At what biaxial strain in the (100) plane does the strain normal to the plane of Sn2SeS3 (Cm) reach -0.44 %, within 0.09 %? Calculations with MACE-MPA-0+D3(BJ) in MACE answer this. Only -1.5, -0.75, +0.75 and +1.5 % are open to calculation.

Start at -1.5 %. This gives 0.86 %. Current value: too high. Because a crystal that is stretched in a plane usually gets thinner across it, we move to -0.75 %. Result: 0.44 %. A straight line through the last two results points to +0.82 %. The nearest setting we can use is +0.75 %. It gives -0.45 %. So +0.75 % is the answer. It gives -0.45 %, within tolerance.